This section describes a search among 9 crystals of space group Amm2 that contain fluorine for one whose density equals 5.472 g/cm³, within 0.100 g/cm³. Each candidate is calculated individually with PET-MAD-S 1.6 in UPET. Each candidate is listed below together with its mean atomic mass, which is already known.

| candidate | mean atomic mass (u) |
|---|---|
| NbTlF8 | 44.9 |
| CsPbF3 | 79.4 |
| Ag2BrF | 78.7 |
| MgHgH3F | 41.2 |
| PSe2F | 52.0 |
| MgCuH3F | 18.3 |
| Na2AlGaF8 | 24.6 |
| TaTlF8 | 53.7 |
| VTlF8 | 40.7 |

Previous calculations on crystals of space group Amm2 that contain fluorine show a tendency for the density to be higher when the mean atomic mass is higher. This tendency informs the choice of the next candidate.

The first calculation is carried out for Ag2BrF and yields a density of 6.640 g/cm³. Being above the target, this result points to a crystal with a lower mean atomic mass. TaTlF8, whose mean atomic mass is 53.7 u, gives 6.620 g/cm³. Since the result exceeds the target, the next candidate should have a lower mean atomic mass. VTlF8, at 40.7 u, is selected and yields 5.069 g/cm³. On a linear estimate from the last two results, the target corresponds to a mean atomic mass of about 44.1 u. The candidate nearest to this is NbTlF8, at 44.9 u, and the calculation gives 5.495 g/cm³. The value agrees with the target of 5.472 g/cm³ within the tolerance, so this crystal is the one being looked for.